I wanted to find the share of Ge replaced by Si at which Ge3N4 (I-43d) has a bulk modulus of 184.2 GPa, give or take 4.0 GPa, and used PET-OMat-S+D3(BJ) in UPET 0.3.1 to get there. Keep in mind that I can only compute at 0, 16.7, 50, 83.3 and 100 %.

I started at 83.3 % and got 246.1 GPa. That is too high, and one run doesn't tell me which way to go, so I made a second run at 50 %. It gives 224.0 GPa.

That step went the right way but not far enough, so I went further, to 0 %. It gives 186.6 GPa. That is within the tolerance, so I stopped there.